For BeSe (zinc blende), which share of Be replaced by Cd gives a band gap of 2.22 eV? Within 0.10 eV is close enough. Calculations with G0W0@r2SCAN in VASP will tell. Before these calculations, each crystal structure had been relaxed with r2SCAN. Runs are only possible at 0, 25, 50, 75 and 100 %.

The first run is at 50 %. It gives 2.75 eV. That is too high. A second point is needed to see the trend. At 25 % the value is 3.93 eV. That step went the wrong way. We turn back and try 75 %, on the other side. It gives 2.26 eV. The target is met, so the search finishes.